We look for the pressure at which SrGeO3 (R32) has a change in volume per atom of -8.107 %. A deviation of up to 0.400 % is accepted. Each run is a rigid-ion Morse calculation with LAMMPS. The list of possible settings is fixed: 5, 10, 15 and 20 GPa. Runs at other settings are not possible.

The first run, at 10 GPa, gives -5.874 %. This is too high. One run does not show which way to go, so we try 20 GPa next. It gives -10.209 %. From a linear estimate, the target lies at about 15.2 GPa. We pick 15 GPa, the nearest available setting, and get -8.180 %. This value is close enough to the target of -8.107 %. The search took three runs.